Among 15 crystals that contain niobium, one is to be found whose formation energy equals -0.446 eV/atom within a tolerance of 0.050 eV/atom. The candidates are calculated one after another, with PET-OMAD-S in UPET.

The volume per atom of each candidate is known from earlier calculations and is listed in the table below.

| candidate | structure | volume per atom (Å³) |
|---|---|---|
| Ta5NbRu6 | C2/m | 15.489 |
| Li3NbTe4 | P-43m | 34.109 |
| HfNbCN | P-6m2 | 13.264 |
| TaNbCS | Imm2 | 13.117 |
| Hf3TiNb2N6 | C2/m | 10.771 |
| TaNbAs2 | Cm | 17.455 |
| TaNbN | P31m | 13.151 |
| TaNb5N6 | P-62m | 10.446 |
| NbAl2Ru3 | P4/mmm | 13.975 |
| TaNbCN | P31m | 10.957 |
| Hf3NbN4 | R-3m | 11.151 |
| TiNb2Mo3N6 | P3m1 | 10.014 |
| Nb8As7P | P1 | 16.999 |
| TaNb2B6 | R-3m | 9.082 |
| Ti5NbC3 | P31m | 13.088 |

Among crystals that contain niobium, a larger volume per atom has mostly been found to go with a higher formation energy. The choice of candidates is guided accordingly.

The first candidate is TaNbN, and its formation energy is found to be -1.083 eV/atom.

This is too low, so a crystal with a larger volume per atom is taken next: TaNbAs2, whose volume per atom is 17.455 Å³. It gives -0.432 eV/atom.

Since the target of -0.446 eV/atom is met within the tolerance, this crystal is taken as the answer.